Target density for HfAl3 (I4/mmm): search over the biaxial strain in the (110) plane

At which biaxial strain in the (110) plane does the density of HfAl3 (I4/mmm) reach 6.183 g/cm³, within 0.010 g/cm³? We answer this with PET-OMat-S calculations in UPET. Only the settings 0, +1, +2 and +3 % can be used.

The search begins at 0 %, which gives 6.278 g/cm³. The current result is too high. It is known that stretching a crystal usually lowers its density. This points to +2 %, which gives 6.087 g/cm³. A straight line through the last two runs reaches the target at about +1.0 %. The nearest available setting is +1 %. It gives 6.184 g/cm³. The target is met within the tolerance, and the search is complete.